There are 13 crystals of space group P-6m2 to choose from, and the one wanted has a volume per atom of 19.22 Å³, to within 0.60 Å³. Its volume per atom is found by calculations with rev-vdW-DF2 in VASP, done for one candidate after another.

For every candidate, the mean atomic mass is already available, as shown below.

```
candidate	mean atomic mass (u)
Sn2Te3Se	116.5
Re3MoTe8	139.6
RuWP2Cl2	69.6
GaBS2	36.2
MoBiF	108.0
In2B2PN3	40.5
ReMoTe2Se2	115.9
Ga2InBN4	40.1
VWTe2Se2	108.0
Tl2SbBr	152.6
PtW3S8	83.6
Ga2B2PN3	29.3
LaScO3	46.4
```

For crystals of space group P-6m2, previous calculations suggest that a higher mean atomic mass usually goes together with a larger volume per atom. The search made use of this trend.

The first calculation is for Ga2B2PN3 and gives 14.56 Å³.

This is too low, so the next candidate has a higher mean atomic mass: LaScO3, with 46.4 u. It gives 18.65 Å³.

This result is close enough to the target of 19.22 Å³, so the search ends with this crystal after two runs.